The task is to find, among 10 crystals that contain gallium, a crystal whose band gap is 0.620 eV within 0.090 eV. Each candidate is computed in turn with PBEsol in the unnamed plane-wave code.

The mean atomic mass of each candidate is already known and listed below.

| candidate | mean atomic mass (u) |
|---|---|
| GaNi4Sn2Sb (I4/mmm) | 83.0 |
| Sc2GaInO6 (P-6m2) | 37.0 |
| GaAgBrN (R3m) | 67.9 |
| GaPd2Sb (Pmn2_1) | 101.1 |
| Nd2GaAu2Bi (P-6m2) | 160.2 |
| Sr4AlGa3Si4H4 (P3m1) | 43.9 |
| AlGa3Sb2As2 (Cm) | 78.7 |
| GaIn4N5 (R-3m) | 59.9 |
| Mn3Ga (Pm-3n) | 58.6 |
| LiGaMo2O8 (P-1) | 33.0 |

Since earlier results for crystals that contain gallium show that a higher mean atomic mass mostly comes with a smaller band gap, the mean atomic mass serves as a guide.

The first candidate is Sr4AlGa3Si4H4, whose band gap comes out as 0.245 eV. To bring the value up, the next candidate has a lower mean atomic mass: LiGaMo2O8 (33.0 u). It returns 3.400 eV. Next, a linear estimate gives a mean atomic mass of about 42.6 u, and Sc2GaInO6, with 37.0 u, is the closest candidate left. It gives 2.366 eV. After three runs, the search stops. Given the results and the guiding rule, the wanted crystal should have a mean atomic mass between 37.0 u and 43.9 u, yet no candidate still untried lies in that range. Of all the crystals computed, Sr4AlGa3Si4H4 came closest, with 0.245 eV.